## Finding the pressure that gives BaFe2P2 (I4/mmm) the wanted volume per atom

For BaFe2P2 (I4/mmm), the volume per atom should come to 15.74 Å³, within 0.07 Å³, and the task is to find the pressure that does this. Calculations are made with PBEsol in VASP 6.6.1. Runs are possible only at the following settings: 0, 2.5, 5 and 10 GPa.

First run: at 0 GPa, the value is 17.19 Å³. So far the result is too high. It is known that pressure lowers the volume per atom. That points to 2.5 GPa as the next setting, and it gives 16.77 Å³. From the last two runs, a linear estimate gives 8.6 GPa. The closest setting available is 10 GPa, and it gives 15.76 Å³. With this result inside the tolerance, the search is complete after three runs.